The task is to find the biaxial strain in the (11-20) plane at which the volume per atom of Si3Ge (P-6m2) reaches 21.038 Å³, within 0.030 Å³. We answer it with PET-OMAD-S calculations in UPET. Calculations are available only at -0.75, 0, +0.75 and +1.5 %, so the answer has to be chosen from among these settings.

We begin at 0 % and obtain 20.593 Å³.

We know that stretching a crystal usually gives it more volume. With the value so far too low, this tells us to continue with +1.5 %, and that run yields 21.045 Å³.

This meets the target of 21.038 Å³ within the tolerance, which ends the search.